Finding the strain along [110] under uniaxial stress at which Na2TaNbO6 (P4/mmm) reaches a target band gap

Here the strain along [110] under uniaxial stress is varied until the calculated band gap of Na2TaNbO6 (P4/mmm) lies within 0.006 eV of 1.651 eV. All runs use LDA in the unnamed code. The available settings are 0, +1.2, +2.4 and +3.6 %, and runs at any other setting are not possible.

At 0 %, the starting point, the result is 1.705 eV. With the starting setting at the edge of what is available and its result above the target, the search can only proceed in one direction. It moves to +2.4 %, where the calculation returns 1.647 eV. The result is within the tolerance, so the workflow accepts it and stops the search. An interpolation between the calculated points places the exact value of 1.651 eV at about +2.23 %.